Finding the pressure that gives Ge2As2Te5 (P-3m1) a target band gap

At which pressure does the band gap of Ge2As2Te5 (P-3m1) reach 0.231 eV, within 0.007 eV? This is answered here by calculations with PBE in FLEUR. All geometries had been relaxed with rev-vdW-DF2 prior to the calculations reported here. For reference, the available settings are 0, 0.5, 1 and 2 GPa, and no others.

The search starts at 0 GPa, with a result of 0.309 eV.

A value above the target at the outermost setting leaves settings on one side only. The next, 1 GPa, yields 0.229 eV.

This lies within the tolerance, so the search ends after two runs.

An interpolation between the runs places an exact value of 0.231 eV at roughly 0.975 GPa.